Tuning the band gap of AlInO3 (R3c) by share of Al replaced by Ga

The question addressed here is at which share of Al replaced by Ga the band gap of AlInO3 (R3c) comes to 3.09 eV within 0.04 eV. Calculations with HSE06 in VASP 6.6.1 provide the answer. The crystal structures were relaxed beforehand with PBE. Runs can be carried out at 0, 25, 50, 75 and 100 %, and at no other setting.

At 0 %, the initial run gives 3.89 eV. The value from the first run, made at the end of the available range, is too high. The search accordingly moves to the settings that remain on one side, beginning with 50 %, which gives 3.58 eV. Continuing in the same direction, the next run at 75 % gives 3.35 eV. The last step did not go far enough, so 100 % follows, with a result of 3.10 eV. This value lies within the tolerance of the target, so the search stops here.